For BiFeO3 (R3c), the volume per atom depends on the pressure. This search finds the pressure that gives a volume per atom of 11.915 Å³, within 0.050 Å³. The calculations are done with PET-OMat-S in UPET 0.3.1. Runs are possible only at the following settings: 0, 2.5, 5, 7.5 and 10 GPa.

The starting setting is 7.5 GPa. The calculated value there is 12.142 Å³. The value so far is too high. Since pressure lowers the volume per atom, the next setting is taken from the side this points to. That setting is 10 GPa. It gives 11.930 Å³. This value lies within the tolerance. The search is complete after two runs.